### Finding the pressure that brings Co2Pd2IrSi5 (P4mm) to a chosen mean nearest-neighbour distance

At which pressure does the mean nearest-neighbour distance of Co2Pd2IrSi5 (P4mm) reach 2.440 Å, within 0.001 Å? Calculations with PBEsol in Quantum ESPRESSO 7.5 answer this. We can compute the crystal only at 0, 3, 6 and 9 GPa.

The first run, at 0 GPa, gives 2.469 Å.

So far the result is too high, and physics points the way: pressure usually brings the atoms closer together. The search therefore tries 3 GPa and obtains 2.458 Å.

Drawing a straight line through the two latest points puts the target near 7.9 GPa. At 9 GPa, the nearest setting we can use, the value is 2.440 Å.

This one is within the tolerance, and the search finishes.

The table below lists every run described above, in the order we carried them out.

| pressure (GPa) | mean nearest-neighbour distance (Å) |
|---|---|
| 0 | 2.469 |
| 3 | 2.458 |
| 9 | 2.440 |